Screening crystals that contain hafnium by mean nearest-neighbour distance

Out of 14 crystals that contain hafnium, we want one whose mean nearest-neighbour distance comes to 2.2703 Å, with a tolerance of 0.0400 Å. The mean nearest-neighbour distance is computed with PET-OMat-S in UPET 0.3.1, one candidate after another. Each candidate comes with a known mean atomic mass, listed below.

```
candidate           mean atomic mass (u)
Hf4Ni7Ge6 (Im-3m)                     92
Hf3NbN4 (C2/m)                        86
HfCrAs4 (Cm)                          88
Hf2Cd (I4/mmm)                       156
ZrHfTaN3 (P2_1/m)                     82
HfNb3 (P4/mmm)                       114
Hf2TiN2O (I4/mmm)                     75
Cs2BaHfS4 (P-3m1)                     89
Hf5NbCN5 (P3m1)                       89
Zr2HfSnO8 (I-42m)                     51
Hf2TiVMo8 (P-4m2)                    102
ZrHf4C5 (I4/mmm)                      87
HfMn3Fe3SiGe5 (P2)                    69
HfTi2RuO8 (P2)                        42
```

The choice is guided by what earlier results show for crystals that contain hafnium: where the mean atomic mass is higher, the mean nearest-neighbour distance is mostly larger as well. First we calculate Hf2TiN2O and get 2.2033 Å. That is too low, so we move to a crystal with a higher mean atomic mass: ZrHfTaN3, at 82 u. It gives 2.2252 Å. From a straight line through the last two results, the target should sit at a mean atomic mass of about 96 u. Hf4Ni7Ge6, with 92 u, is the nearest remaining candidate and gives 2.5367 Å. A linear estimate from the last two results points to a mean atomic mass of roughly 83 u. The closest candidate left is Hf3NbN4, at 86 u, which gives 2.2357 Å. This is the one we were looking for, found after four runs.